Which of 9 crystals that contain magnesium has a formation energy of −0.504 eV/atom within 0.040 eV/atom? To answer this, candidates were calculated one after another using PBEsol+SOC as implemented in the unnamed code. Known values of mean atomic mass for the candidates are collected in the table below.

```
candidate	mean atomic mass (u)
KMgBi (P4/nmm)	90.79
MgCuBi (half-Heusler)	98.94
MgSiSe3 (R-3)	57.86
MgTiSe3 (R-3)	61.82
CsMgBi (P4/nmm)	122.06
MgHfSe3 (R-3)	87.94
LiMgBi (half-Heusler)	80.08
MgSnSe3 (R-3)	75.99
MgHgBi (half-Heusler)	144.62
```

Among crystals that contain magnesium, a higher mean atomic mass has in earlier results mostly gone with a higher formation energy. The selection of candidates was guided accordingly. The first candidate is MgHgBi, for which the formation energy comes out at −0.061 eV/atom. The value lies above the target. The next candidate, CsMgBi, has a lower mean atomic mass of 122.06 u and yields −0.505 eV/atom. This crystal is therefore the one sought, and the search ends here.